### The volume per atom of Ge3PbSe4 (Pm) versus the biaxial strain in the (001) plane, and where it meets the target

At what biaxial strain in the (001) plane does Ge3PbSe4 (Pm) get a volume per atom of 25.50 Å³, within 0.09 Å³? Calculations with r2SCAN+rVV10 in VASP 6.6.1 answer that. The available runs are at -1.5, 0, +1.5 and +3 %, and computing at any other setting was not possible.

Starting at 0 %, the result is 24.87 Å³. Here the physics helps: stretching a crystal usually gives it more volume. With the current value too low, the search moves to +3 %, giving 26.02 Å³. From a linear estimate through the last two runs, the target should be near +1.6 %. The closest available setting, +1.5 %, gives 25.45 Å³. That is within tolerance of the target, so the search stops here.